Search over biaxial strain in the (110) plane for the wanted volume per atom of Al2Pt (antifluorite)

For Al2Pt (antifluorite), we are looking for the biaxial strain in the (110) plane that gives a volume per atom of 17.279 Å³ within 0.010 Å³. Each run is a PBEsol calculation in GPAW. Only 0, +0.8, +1.6 and +2.4 % are open to us as settings for the runs.

At 0 %, the starting point, the result is 17.154 Å³. Our current value is too low, and stretching a crystal usually gives it more volume. That tells us which side to search, so the next setting was +1.6 %, giving 17.349 Å³. A straight line through the last two runs reaches the target at about +1.03 %. The nearest setting we can use is +0.8 %, which gives 17.273 Å³. That result falls inside the tolerance, which completes the search.